The question was which of 13 crystals that contain hafnium has a volume per atom of 10.6 Å³, within 0.2 Å³. We calculated the volume per atom for one candidate at a time with PBEsol in VASP 6.6.1. The candidates and their already known mean atomic masses were as follows.

| candidate | structure | mean atomic mass (u) |
|---|---|---|
| ZrHfNbGeO8 | I-4 | 47 |
| HfTa2MoC4 | Pmm2 | 86 |
| ZrHfNiSi2 | I-4m2 | 77 |
| HfTi2CN2 | Imm2 | 52 |
| HfTi3C2N2 | Pmm2 | 47 |
| HfSiC2 | Cm | 58 |
| Zr2HfAlN4 | I-4m2 | 55 |
| HfCu | Cm | 121 |
| BaHfS3 | I4/mcm | 82 |
| HfGeO4 | P2_12_12 | 53 |
| ZrHfNb2Si4 | Pmm2 | 71 |
| HfTiSn2Pb4O12 | I4mm | 74 |
| Hf2TaNb2CN4 | Cm | 79 |

We used a trend from earlier results for crystals that contain hafnium: those with a higher mean atomic mass mostly have a larger volume per atom.

1. A first calculation for HfSiC2 gave 13.0 Å³.
2. This was too high, so a crystal with a lower mean atomic mass came next: ZrHfNbGeO8, whose mean atomic mass is 47 u. It gave 10.6 Å³.

This crystal met 10.6 Å³, which ended the search after two runs.